## Strain along [100] under uniaxial stress and the volume per atom of CoCu3 (Cmmm)

Task: find the strain along [100] under uniaxial stress at which CoCu3 (Cmmm) has a volume per atom of 11.79 Å³ (tolerance 0.01 Å³). Method: MEAM, in LAMMPS. Given: calculations can be carried out at 0, +1, +2 and +3 % and at no intermediate or further setting.

First run, at 0 %: 11.76 Å³.

The value so far is too low. Since stretching a crystal usually gives it more volume, the next setting is +2 %, on the side this indicates. It gives 11.83 Å³.

A straight line through the last two runs reaches the target at about +0.9 %. The nearest available setting is +1 %, which gives 11.79 Å³.

That meets the target of 11.79 Å³ within the tolerance, so no further run is needed.